We look for the biaxial strain in the (100) plane that brings the volume per atom of Ti2TaAl3 (Pmmm) to 16.544 Å³, to within 0.010 Å³, with SevenNet-0 calculations run in SevenNet. You can run the calculation at 0, +1, +2 and +3 %, but at no other setting.

The run at 0 % comes first and returns 16.427 Å³.

So far the result is too low, and stretching a crystal usually gives it more volume. The search therefore moves to +1 % and obtains 16.513 Å³.

The step was in the right direction but fell short. Continuing to +3 % gives 16.690 Å³.

The target lies between the results at +1 % and +3 %, so the next run is at +2 %: 16.588 Å³.

The search ends without a match. +1 % and +2 % are adjacent settings whose results bracket 16.544 Å³, but neither is within the tolerance. Closest: +1 %, giving 16.513 Å³. A straight line between the two reaches the target near +1.4 %.